Calculations with r2SCAN in VASP seek the strain along [1-100] under uniaxial stress at which the refractive index at 193 nm of SiC (P3m1) equals 3.990, within 0.006. Calculations are available only at -2, -1, 0, +1 and +2 %.

The first run, at 0 %, gives 3.896. The value is below the target. The direction is not yet known, so a second run follows at −2 %. The result is 3.857. The last step went the wrong way. The next run is at +2 %, on the other side. It gives 3.987. The value is within the tolerance of the target, so the search stopped.